Calculations with r2SCAN in the unnamed code are used to find, among 11 crystals of space group R-3m that contain carbon, a crystal whose basal-plane Drude plasma energy equals 4.212 eV to within 0.070 eV. Only one candidate is calculated at a time.

For each candidate, the Fermi velocity has been obtained in earlier calculations. These values are collected in the table below.

| candidate | mean Fermi velocity (×10⁵ m/s) |
|---|---|
| Hf2InC | 6.791 |
| ZrTaC2 | 7.696 |
| TiAlC2 | 4.860 |
| Ti2GaC | 4.700 |
| Hf2AlC | 6.052 |
| ZrVC2 | 4.137 |
| NbVC2 | 4.901 |
| ZrNbC2 | 6.585 |
| TiVC2 | 4.268 |
| Ti2AlC | 4.535 |
| Hf2GaC | 6.695 |

Earlier results for crystals of space group R-3m that contain carbon show that those with a higher Fermi velocity mostly have a higher basal-plane Drude plasma energy. This was used to guide the choice of candidates. The search is started with NbVC2, which gives 5.590 eV. With the result above the target, ZrVC2 is selected next for its lower Fermi velocity of 4.137 ×10⁵ m/s. This yields 4.252 eV. As this value lies within the tolerance of the target, the search among the crystals was concluded with this candidate.